Which share of Cs replaced by Rb brings Cs2PtCl6 (Fm-3m) to the target volume per atom?

At which share of Cs replaced by Rb does the volume per atom of Cs2PtCl6 (Fm-3m) come to 27.520 Å³, within 0.100 Å³? We answer this with r2SCAN calculations in VASP. The workflow supports runs at 0, 25, 50, 75 and 100 % and at no other settings.

To begin with, we calculate at 25 % and get 29.751 Å³. Too high so far. Since one run gives no direction, we add a run at 75 % and get 28.247 Å³. Following a straight line through the last two runs, the target falls at about 99 %. So the next run is at 100 %, the nearest available setting, giving 27.494 Å³. With that, the result is within the tolerance and the search is done.

For reference, here are all the runs described above, in the order we made them.

```
share replaced (%)  volume per atom (Å³)
25                                29.751
75                                28.247
100                               27.494
```